This search looks for the biaxial strain in the (0001) plane that gives ZnCuS2 (P3m1) a mean nearest-neighbour distance of 2.311 Å, to within 0.002 Å. Each run is a PBE calculation in VASP. Calculations are available only at 0, +1, +2 and +3 %.

A first calculation at +2 % yields 2.322 Å.

The result so far was too high. Since stretching a crystal usually moves its atoms apart, the next run used +1 %. It gave 2.312 Å. This is close enough to the target. The search took two runs in all.